Using GPAW with PBE, we search for the biaxial strain in the (001) plane at which the volume per atom of WSiGe (I4mm) equals 14.485 Å³, allowing 0.030 Å³. Runs can be performed at -0.75, 0, +0.75 and +1.5 %, but not at any intermediate setting.

Starting at 0 %, we obtain 14.556 Å³.

So far the value is too high. We know that stretching a crystal usually gives it more volume, so the search continues with -0.75 % and obtains 14.386 Å³. The target of 14.485 Å³ lies between the results for -0.75 % and 0 %, which are neighbouring settings, but neither is within the tolerance. The closest is 0 %, with 14.556 Å³. A straight line between the two results reaches the target at about -0.31 %.